We look for the biaxial strain in the (111) plane that brings the Fermi velocity of In2Au (antifluorite) to 11.238 ×10⁵ m/s (tolerance 0.020 ×10⁵ m/s), calculating with PBEsol in the unnamed code. The calculations can be run at 0, +1, +2 and +3 % and at no other settings.

The search begins at 0 %, with a result of 11.589 ×10⁵ m/s. +1 % is tried next and gives 11.367 ×10⁵ m/s. It was the only direction left, because the first run used an extreme setting and its value was too high. The last two runs, joined by a straight line, point to about +1.6 %. The closest setting we can use is +2 %, giving 11.246 ×10⁵ m/s. With this result inside the tolerance, the search is complete.